The question for Ga2HgSe2 (R-3m) is which share of Ga replaced by Al gives a lattice parameter b of 3.732 Å within 0.001 Å. Runs with PBEsol in the unnamed code settle it. We can run the calculation at 0, 25, 50, 75 and 100 %, but not at any other setting.

The first run, at 50 %, gives 3.728 Å.

Too low, but a single run does not tell us the direction. At 0 % the result is 3.738 Å.

From the last two runs, a linear estimate gives 30 %. At 25 %, the closest available setting, the result is 3.734 Å.

Between the neighbouring settings 25 % and 50 %, the result passes 3.732 Å, but neither setting lands within the tolerance. The best available is 25 %, which gives 3.734 Å. Interpolating linearly between the two results gives an estimate of about 33 %.